### Finding the biaxial strain in the (0001) plane that gives YSc3InN5 (R3m) a chosen density

The goal here is to find the biaxial strain in the (0001) plane at which YSc3InN5 (R3m) has a density of 5.337 g/cm³, within 0.010 g/cm³. We answer this with PBEsol, using VASP. The runs can only be made at the following settings: 0, +1.2, +2.4 and +3.6 %.

At 0 %, the first run gives a value of 5.620 g/cm³. At this point the value is too high. It is known that stretching a crystal usually lowers its density, so the search moves to +1.2 %. The result there is 5.521 g/cm³.

A linear estimate from the last two runs puts the target near +3.4 %. The nearest setting we can use is +3.6 %. It gives 5.336 g/cm³. That is close enough to 5.337 g/cm³, and no further runs are needed.